# The biaxial strain in the (100) plane at which AlB2N3 (I-4m2) attains a chosen isotopically pure lattice thermal conductivity at 300 K

The aim here is to find the biaxial strain in the (100) plane at which AlB2N3 (I-4m2) has an isotopically pure lattice thermal conductivity at 300 K of 160.9 W/(m K) to within 2.0 W/(m K). We address this with PET-OMat-S in UPET 0.3.1. Runs are available at -1, -0.5, 0, +0.5 and +1 % and at no other settings.

A first run at 0 % returns 175.6 W/(m K). This is too high, and a single run does not tell us which way to go, so we made a second run at -1 %. It gives 194.9 W/(m K). The last step went the wrong way, so the next run is on the other side, at +0.5 %. It gives 160.2 W/(m K). The result falls within the tolerance, so this setting is the one we keep.